## LuZn (CsCl type): locating the biaxial strain in the (001) plane that yields a chosen Fermi velocity

For LuZn (CsCl type), the biaxial strain in the (001) plane is sought at which the Fermi velocity equals 5.187 ×10⁵ m/s to within 0.020 ×10⁵ m/s. The Fermi velocity is calculated with r2SCAN using VASP 6.6.1. Calculations could be carried out only at the following settings: -2.4, -1.6, -0.8 and 0 %.

The initial run at 0 % returned 5.266 ×10⁵ m/s. Because the first run was made at the extreme setting and its result was too high, the search can proceed in one direction only. The run at -1.6 % followed and gave 5.056 ×10⁵ m/s.

A straight line through the last two runs reaches the target at about -0.60 %. The nearest available setting, -0.8 %, gave 5.176 ×10⁵ m/s. This result falls within the accepted tolerance around the target of 5.187 ×10⁵ m/s. No further setting was tested.